Target effective electron mass in crystals that contain cadmium

Which of 8 crystals that contain cadmium has an effective electron mass within 0.01 mₑ of 0.41 mₑ? Candidates are calculated one by one with PW91 in FLEUR. Before the present calculations, each structure was relaxed with PBEsol.

For each candidate, the minimum direct gap from earlier calculations is given below.

| candidate | minimum direct gap (eV) |
|---|---|
| CdPbSe2 (R-3m) | 0.748 |
| MgZnCd2S4 (P3m1) | 1.631 |
| CdSe (zinc blende) | 0.557 |
| Mg2ZnCdO4 (P4mm) | 2.200 |
| CdS (wurtzite) | 1.186 |
| CsCdF3 (cubic perovskite) | 4.588 |
| MgZnCdS3 (P3m1) | 1.328 |
| CdTe (zinc blende) | 0.696 |

To steer the search, the trend from earlier results for crystals that contain cadmium is used. Where the minimum direct gap is larger, the effective electron mass is mostly larger as well.

For the first candidate, MgZnCdS3, the effective electron mass comes out as 0.25 mₑ.

To bring the value up, Mg2ZnCdO4 is calculated next, with a larger minimum direct gap of 2.200 eV. It yields 0.25 mₑ.

Since the value is below the target, a crystal with a larger minimum direct gap is chosen next. This is CsCdF3 (4.588 eV), which gives 0.41 mₑ.

The result matches the target of 0.41 mₑ within the tolerance, so this crystal is the one sought.